The target here is a volume per atom of 34.7 Å³ for CsLiBr2 (P4/nmm), accepted within 0.3 Å³. Runs at different values of the share of Br replaced by Cl are calculated with PBE in VASP until one meets it. The set of settings for which runs can be carried out is fixed to 0, 25, 50, 75 and 100 %.

Starting at 25 %, the calculation returns 33.5 Å³. The result lies below the target. With only one run, the direction is not yet known, so the next run is placed at 50 %. It gives 32.3 Å³. Since the value moved further from the target, the direction is reversed and the next run is at 0 %. The result is 34.6 Å³. With this result inside the tolerance, the workflow stops, having used three runs in total.